I am looking for a crystal among 12 crystals of space group Cmmm that contain cobalt whose mean nearest-neighbour distance is 2.464 Å, within 0.009 Å. Each candidate is calculated in turn with PBE in VASP 6.6.1. Here is the mean atomic mass of each candidate, known beforehand.

```
candidate	mean atomic mass (u)
CoNi9Pt2	81
Co3Ir	92
Fe5Co3	57
Fe2CoPd	69
FeCoPt2	126
Al6CoPt5	100
CoAg	83
FeCo	57
MnFe2Co3	57
Co3Ru	69
FeCoF4	32
Al2GaCo2Pt	73
```

The choice is guided by earlier results for crystals of space group Cmmm that contain cobalt. In these, crystals with a higher mean atomic mass mostly also have a larger mean nearest-neighbour distance.

I start with CoNi9Pt2, which gives 2.500 Å.

Too high, so I pick Al2GaCo2Pt, whose mean atomic mass is lower at 73 u. Its result is 2.508 Å.

The result for Al2GaCo2Pt goes against the guide, so mean atomic mass cannot be the only factor. The search continues from here. Since the value is too high, a lower mean atomic mass is needed. Fe2CoPd has 69 u and gives 2.606 Å.

The result for Fe2CoPd moved away from the target, against the rule of thumb, so mean atomic mass is not all that matters. The search continues. Since the value is too high, a lower mean atomic mass is needed. Fe5Co3 has 57 u and gives 2.457 Å.

That matches the target of 2.464 Å, and the search stops after four runs.